At which strain along [111] under uniaxial stress does the transverse strain of CsPbBr3 (cubic perovskite) hit 0.34 %, within 0.07 %? We find out by running MACE-MPA-0 calculations in MACE 0.3.16. For this study, runs are limited to -1.6, -0.8, +0.8 and +1.6 %, with nothing in between.

The first run, at -1.6 %, gives 0.65 %. So far the result is too high. We know that a crystal that is stretched in one direction usually shrinks across it, so that points to +0.8 % as the next setting. It gives -0.32 %.

A straight line through the last two runs reaches the target at about -0.83 %. The nearest available setting is -0.8 %, which gives 0.32 %. The search ends here, since this is within the tolerance. Total: three runs.